At which pressure does the change in volume per atom of AlGaBN3 (P3m1) come to -1.184 %, within 0.200 %? This is determined with PET-MAD-S 1.6 in UPET 0.3.1. The accessible settings are limited to 3, 6, 9 and 12 GPa.

The first run, at 12 GPa, gives -4.605 %. The first run used an extreme setting and gave a value below the target, so only settings on one side remain. The next is 6 GPa, which gives -2.446 %.

From a straight line through the last two results, the target lies at about 2.5 GPa. We run at 3 GPa, the nearest setting available, and obtain -1.264 %. The target is met at 3 GPa, with -1.264 %, after three runs.